## Tuning the transverse strain of SrCaZr2O6 (I-42m) by strain along [001] under uniaxial stress

We want to find the strain along [001] under uniaxial stress at which the transverse strain of SrCaZr2O6 (I-42m) reaches -0.245 %, within 0.060 %. To answer this, we run calculations with PBEsol in VASP. Only the settings -2, -1, +1 and +2 % are open to us for calculations.

We start at +2 % and obtain -0.549 %. The current value is too low, and a crystal that is stretched in one direction usually shrinks across it. The next setting is therefore -1 %. It returns 0.286 %. Drawing a straight line through the last two results, we place the target at about +0.9 %. At +1 %, the nearest setting we can use, the result is -0.278 %. The result falls within the tolerance, so no further run is needed.